**Which of the crystals of four elements has the wanted refractive index**

To find which of 8 crystals of four elements had a refractive index of 2.2 (tolerance 0.1), I calculated the refractive index candidate by candidate using VASP with LDA. The geometries came from an earlier relaxation with PBEsol.

I started from the band gap values that earlier calculations had produced for the candidates:

```
candidate	structure	band gap (eV)
ScGaInN3	P3m1	1.48
AlIn2B3N6	P31m	2.02
CsKPdF6	F-43m	2.17
ScGaIn2O6	R3	2.42
Li2TaNbO6	Amm2	3.34
MgSc2HfO6	R3	4.49
ZrTiPb2O6	Pmm2	2.21
Lu2MgHfO6	R3	4.47
```

In earlier results for crystals of four elements, the refractive index was mostly lower when the band gap was larger, which I used to pick the next candidate.

First I calculated ScGaInN3. Its refractive index was 3.1. Since the value was too high, I went for Li2TaNbO6, with a larger band gap of 3.34 eV. It came out at 1.8. A straight line through the last two results put the target at a band gap of about 2.77 eV. Of the crystals left, ScGaIn2O6 came nearest (2.42 eV), and it gave 2.2. That matched the target of 2.2 within the tolerance, which made this crystal the answer.